## Identifying a candidate with the required surface energy among films that contain cadmium

Among 9 films that contain cadmium, one is sought whose surface energy equals 0.95 J/m² to within 0.02 J/m². Calculations with PET-MAD-S 1.6+D3(BJ) in UPET are made for a single candidate at a time. Earlier calculations give the following values of mean nearest-neighbour distance for the candidates.

<table>
<tr><th>candidate</th><th>crystal structure</th><th>film</th><th>mean nearest-neighbour distance (Å)</th></tr>
<tr><td>CdHgS2(100)</td><td>Pmn2_1</td><td>8.5 Å</td><td>2.483</td></tr>
<tr><td>CdZnS2(11-20)</td><td>P3m1</td><td>5.9 Å</td><td>2.328</td></tr>
<tr><td>ZnCd4Te4Se(100)</td><td>I-4m2</td><td>4.5 Å</td><td>2.656</td></tr>
<tr><td>Cd4SeS3(010)</td><td>Cm</td><td>4.2 Å</td><td>2.475</td></tr>
<tr><td>Zn4CdSe5(11-20)</td><td>R3m</td><td>4.0 Å</td><td>2.390</td></tr>
<tr><td>CdSiN2(11-20)</td><td>R3m</td><td>4.7 Å</td><td>1.802</td></tr>
<tr><td>Cd2HgTe2Se(010)</td><td>Imm2</td><td>4.6 Å</td><td>2.687</td></tr>
<tr><td>Mg2CdO3(100)</td><td>C2/m</td><td>19.8 Å</td><td>2.114</td></tr>
<tr><td>CdSe(11-20)</td><td>wurtzite</td><td>6.5 Å</td><td>2.591</td></tr>
</table>

Previous results show a tendency, within films that contain cadmium, for a larger mean nearest-neighbour distance to go with a lower surface energy. This informs the order in which candidates are examined. First to be calculated is CdSe(11-20), with a surface energy of 0.47 J/m². Since the result is below the target, Mg2CdO3(100) is chosen next for its smaller mean nearest-neighbour distance of 2.114 Å. Its result is 0.95 J/m². This crystal is therefore the one being looked for.